Shear modulus across crystals that contain gallium: finding a crystal with a set value

The task is to find, among 12 crystals that contain gallium, a crystal whose shear modulus is 19 GPa within 3 GPa. Each candidate is computed in turn with PET-OMAD-S in UPET.

Before starting, we collect the volume per atom of each candidate from earlier calculations in a table.

| candidate | volume per atom (Å³) |
|---|---|
| YAl2Ga3N6 (Cm) | 12.00 |
| GaIn3As4 (P-43m) | 26.82 |
| Li2AlGa2As (P3m1) | 17.60 |
| Sc2GaAg (P4/mmm) | 18.84 |
| TiGa2Ag (P4/mmm) | 15.57 |
| Ga2In2Bi2SbAs (R3m) | 31.52 |
| Ga2RhRu (Heusler) | 13.30 |
| Ga2HgTe4 (I-42m) | 30.93 |
| GaB3P4 (P-43m) | 13.48 |
| Li2AlGaSe4 (I-4) | 22.94 |
| Ca2GaIn (Amm2) | 27.11 |
| Sc2AlGaIn2N6 (Cm) | 13.36 |

Here we rely on earlier results for crystals that contain gallium, in which a larger volume per atom mostly goes together with a lower shear modulus.

1. Starting with Li2AlGa2As, the calculation gives a shear modulus of 25 GPa.
2. To bring the result down, the search picks a crystal with a larger volume per atom: Sc2GaAg (18.84 Å³). It gives 34 GPa.
3. Here the rule of thumb fails: Sc2GaAg lies further from the target, so more than volume per atom matters. The search proceeds. To bring the result down, the search picks a crystal with a larger volume per atom: Li2AlGaSe4 (22.94 Å³). It gives 17 GPa.

Here we have found the crystal in question, and no further run is needed.